The question is which of the 10 crystals of space group Pm reaches a mean nearest-neighbour distance of 1.82 Å within 0.04 Å. Each candidate gets its own calculation with PET-OMAD-S in UPET.

The mean atomic mass of each candidate is listed below. These values are already known.

```
candidate	mean atomic mass (u)
Al4Ga3In3Sb10	94
Zn3MoN4	44
ScRh6Te2C2	86
SiGe5N8	36
ZrHfTi2O8	41
Si5C3	22
Cd2Pb2TeSe2S	120
Hg2Pb6Se5S3	133
NbSiC2	36
B12BiSb2As3P6	41
```

Among crystals of space group Pm, those with a higher mean atomic mass mostly have a larger mean nearest-neighbour distance. Earlier results show this. The search uses it.

The first calculation, for Zn3MoN4, gives 1.88 Å. That is too high. The next candidate has a lower mean atomic mass. It is SiGe5N8, at 36 u, and it gives 1.81 Å. This crystal meets the target of 1.82 Å. The search stops here.